One at a time, 11 crystals that contain arsenic are calculated with PBEsol in Quantum ESPRESSO 7.5 until one gives a minimum direct gap of 1.8 eV within 0.1 eV.

The mean atomic mass of each candidate is already known and listed below.

```
candidate          mean atomic mass (u)
Al4GaInAs6 (P3m1)                    62
Ga6AsP5 (P-4m2)                      54
Ga6As5P (Cm)                         69
AlGa4AsP4 (R3m)                      50
InAsO4 (I4_1/a)                      42
Al3In2As2P3 (R3m)                    55
ScAlIn2As4 (P3m1)                    75
In6AsP5 (Cm)                         77
In6AsPO8 (P23)                       58
Al2BAsN4 (Cm)                        24
Li3AsO4 (Pmn2_1)                     20
```

Guided by earlier results for crystals that contain arsenic, in which a higher mean atomic mass mostly accompanies a smaller minimum direct gap, the search picks candidates accordingly.

First in line is Li3AsO4, with a minimum direct gap of 4.4 eV.

Next is Al4GaInAs6, whose mean atomic mass of 62 u is higher. Its result is 0.6 eV.

From a straight line through the two latest points, the target lies near a mean atomic mass of 49 u. We calculate AlGa4AsP4, at 50 u, and obtain 1.3 eV.

A straight line through the last two results puts the target at a mean atomic mass of about 41 u. Closest among those left is InAsO4 (42 u), which gives 1.5 eV.

Linear estimation from the latest pair suggests a mean atomic mass near 30 u, so Al2BAsN4 (24 u) is next, yielding 1.8 eV.

The target is met by Al2BAsN4, with 1.8 eV, after five runs.